## Searching crystals of four elements for a given volume per atom

We search 11 crystals of four elements for a volume per atom of 19.73 Å³, within 0.50 Å³. The calculations use r2SCAN+D3(BJ) in VASP. One candidate is done at a time. The mean atomic mass is known for all of them. It is listed below.

```
candidate    structure  mean atomic mass (u)
H4C9N2O           C2/m                   9.8
In6TeSe2S3          Cm                  89.2
TiSnSe3S            Pm                  72.6
TaReSn2S8         Pmm2                  71.8
SbAs3Te4Se2         Pm                 101.5
K2Hg3Sn2S8          C2                  78.3
GaTlTeSe        P6_3mc                 120.2
Ga2SbAsN2         P3m1                  60.7
TaNbW2Se8        P-6m2                 106.1
Sr2CuBr2O2      I4/mmm                  61.5
TaMoSe2S2        P-6m2                  83.2
```

The choice rests on earlier results for crystals of four elements. In these, the mean atomic mass and the volume per atom mostly rise together. The first candidate is GaTlTeSe. Its volume per atom comes out at 30.39 Å³. Since the result is too high, the next candidate has a lower mean atomic mass. This is TaReSn2S8, with 71.8 u. Its result: 20.91 Å³. A straight line through the last two results puts the target at a mean atomic mass of about 65.8 u. Of the candidates left, Sr2CuBr2O2 comes nearest, at 61.5 u. It gives 19.46 Å³. The tolerance is met, so this is the crystal we wanted.